### Matching a target density within crystals of space group P4/nmm

The search looks among 8 crystals of space group P4/nmm for one with a density of 5.5 g/cm³, to within 0.1 g/cm³. Candidates are calculated one after the other with PET-OMat-S in UPET 0.3.1.

The mean atomic mass of each candidate is already known and is listed below:

```
candidate  mean atomic mass (u)
KMgSb                        62
MnZnSb2                      91
YFeSi                        58
LaZn2InAs                    92
CeGa2Pd2                     98
MgScBiSb                    100
MnGaGe                       66
Li2TiGeO5                    24
```

For crystals of space group P4/nmm, earlier results suggest that the density is mostly higher where the mean atomic mass is higher. The choice of candidates follows this trend.

1. For the first candidate, MnGaGe, the result is 7.2 g/cm³.
2. The result is above the target. The next candidate, YFeSi, has a lower mean atomic mass of 58 u and gives 5.4 g/cm³.

That matches the target of 5.5 g/cm³, and the search stops with this crystal.